# Searching crystals of space group Pm-3m for a target mean nearest-neighbour distance

Goal: find among 12 crystals of space group Pm-3m one with a mean nearest-neighbour distance of 2.510 Å within 0.030 Å. Candidates are calculated one after another using LDA in SIESTA. Already available for all candidates: the mean atomic mass.

| candidate | mean atomic mass (u) |
|---|---|
| CaMg3F8 | 22.1 |
| Nb4C3N | 52.7 |
| Ca3SnO | 51.0 |
| BaMg3O4 | 34.3 |
| Ca3SnSe | 63.6 |
| MgZn3S4 | 43.6 |
| Mg3SbH3 | 28.2 |
| Ba3PbO | 127.0 |
| Pb3SbN | 151.5 |
| Li12Bi3Sb | 52.0 |
| Mg3CdS4 | 39.2 |
| Ca3SnS | 54.2 |

Earlier results for crystals of space group Pm-3m show a trend. Those with a higher mean atomic mass mostly have a larger mean nearest-neighbour distance. This guides the choice of the next candidate. The first candidate is Ca3SnO. Its mean nearest-neighbour distance comes out as 2.550 Å. Too high. So the next pick has a lower mean atomic mass. MgZn3S4, with 43.6 u, gives 2.518 Å. This is the crystal the search was for. The search ends.